Finding the biaxial strain in the (001) plane at which the density of Cu3SbSe4 (I-42m) is 5.84 g/cm³, within 0.01 g/cm³, took several PBEsol calculations in VASP 6.6.1, which I describe below. Runs are possible only at 0, +1, +2 and +3 %, so that is the set of settings to choose from.

At 0 %, the first calculation came out at 5.87 g/cm³. Since the value was too high and stretching a crystal usually lowers its density, the sensible next step was +1 %. It gave 5.84 g/cm³. Since this lies within the tolerance, the search was complete after two runs.